This entry looks for an elastic constant C44 of 33 GPa, to within 2 GPa, among 9 crystals of the Cu3Au type that contain indium, calculating one candidate at a time with PET-OMAD-S in UPET 0.3.1. Mean nearest-neighbour distances for each candidate, from earlier calculations:

| candidate | mean nearest-neighbour distance (Å) |
|---|---|
| InPt3 | 2.82 |
| LiIn3 | 3.16 |
| ScIn3 | 3.14 |
| YIn3 | 3.23 |
| InAg3 | 2.93 |
| Sc3In | 3.15 |
| LaIn3 | 3.32 |
| InPd3 | 2.81 |
| InCu3 | 2.68 |

Within crystals of the Cu3Au type that contain indium, earlier results mostly pair a larger mean nearest-neighbour distance with a lower elastic constant C44. The selection follows this. For InPd3, the first candidate, the calculated elastic constant C44 is 70 GPa. The result lies above the target, so the search moves to a larger mean nearest-neighbour distance. LiIn3, at 3.16 Å, gives 14 GPa. Since this falls short, a candidate with a smaller mean nearest-neighbour distance is chosen: InAg3 (2.93 Å), which returns 32 GPa. That matches the target within tolerance, and the search ends with this crystal.